We want to know at which uniaxial strain along z the volume per atom of MgS (rock salt) comes to 16.36 Å³, allowing 0.04 Å³ either way. LDA calculations in the unnamed plane-wave code will tell us. The available runs cover -3, -2.5, -2, -1.5, -1, 0, +0.5, +1, +2.5 and +3 %, and no other settings.

Starting at 0 %, we obtain 16.87 Å³.

So far the value is too high. Since stretching a crystal usually gives it more volume, the next run uses −3 %, which gives 16.36 Å³. We are within the tolerance now, so the search stops here after two runs.